For Li3N (P6/mmm), the task is to tune the biaxial strain in the (0001) plane until the volume per atom is 10.36 Å³ to within 0.04 Å³. The calculations were done with LDA in SIESTA. Keep in mind that runs are only possible at -2, -1, 0, +1 and +2 %, so the answer has to be one of those settings.

I started at 0 % and got 10.77 Å³. The value so far is too high. Since stretching a crystal usually gives it more volume, the next setting to try is −1 %, which gave 10.57 Å³. From the last two runs, a linear estimate gives about −2.1 %. The next run is at −2 %, the closest setting available, and it gives 10.37 Å³. This one is inside the tolerance, which ends the search.